### Density of states near the Fermi level among crystals of space group P-6m2

The task is to find, among 13 crystals of space group P-6m2, one with a density of states near the Fermi level of 0.24 states/eV per atom, within 0.03 states/eV per atom. Candidates are calculated one by one with optB88-vdW in CP2K. The geometries come from an earlier relaxation with PBE+D3(BJ).

The mean atomic mass is known for all of them. It is listed below.

```
candidate  mean atomic mass (u)
TaWS4                      82.2
ZnSnN2                     53.0
ReWS4                      83.0
ReSeS                      99.1
ReTeS                     115.3
TaTeS                     113.5
HfTeS                     112.7
NbTeS                      84.2
ZnSiN2                     30.4
ReMoSe4                    99.7
ZnGeN2                     41.5
TaMoS4                     67.5
NbMoN2Cl2                  48.0
```

In crystals of space group P-6m2, the density of states near the Fermi level is mostly higher where the mean atomic mass is higher. Earlier results show this, and we use it to choose.

The first candidate is NbMoN2Cl2. Its density of states near the Fermi level comes out at 0.82 states/eV per atom. Since the result is too high, the next candidate has a lower mean atomic mass. This is ZnSiN2, with 30.4 u. Its result: 0.27 states/eV per atom. That is close enough to 0.24 states/eV per atom. This crystal is the answer.